For Li2Mg (cubic Laves) I look for the biaxial strain in the (001) plane at which the volume per atom comes to 20.26 Å³, within 0.03 Å³, using r2SCAN calculations in the unnamed code. The runs I have available cover -1, 0, +1 and +2 % and nothing in between.

Starting at +2 %, I find 20.47 Å³.

So far the result is too high, and I know that stretching a crystal usually gives it more volume. That points me to +1 %. It gives 20.27 Å³. This is close enough to the target of 20.26 Å³, and the search ends after two runs.